We search 13 crystals of space group Pm for one whose band gap equals 2.7 eV within 0.1 eV. Each candidate requires a calculation with LDA, carried out in CP2K.

Earlier calculations give the mean nearest-neighbour distance for each candidate, as shown below.

```
candidate      mean nearest-neighbour distance (Å)
Zr2Si2GeSnN8                                1.8285
Ga3InN4                                     1.9545
TiMoTe2Se2                                  2.5785
Mo4Te7S                                     2.6265
Si2Ge3SnN8                                  1.7732
Si3GeC2N8                                   1.5913
BiSbP2O8                                    1.6387
ZrTiS6                                      2.2788
ZnCd2HgS4                                   2.4096
SiGe2Sn                                     2.4265
GaInB2N4                                    1.6115
Bi3SbTe6                                    3.0457
Bi2Sb6Te6Se5S                               2.9070
```

In earlier results for crystals of space group Pm, the mean nearest-neighbour distance and the band gap mostly move in opposite directions: a larger mean nearest-neighbour distance goes with a smaller band gap. This is used to select the next candidate.

The first candidate is BiSbP2O8, and its band gap comes out as 3.5 eV. Since the value lies above the target, Ga3InN4 follows, with its larger mean nearest-neighbour distance of 1.9545 Å. It yields 1.0 eV. The last two results indicate, by a linear estimate, a mean nearest-neighbour distance of roughly 1.7398 Å. Among those left, Si2Ge3SnN8 with 1.7732 Å is nearest, and its result is 2.7 eV. This agrees with the target of 2.7 eV within the tolerance, which identifies the crystal sought after three runs.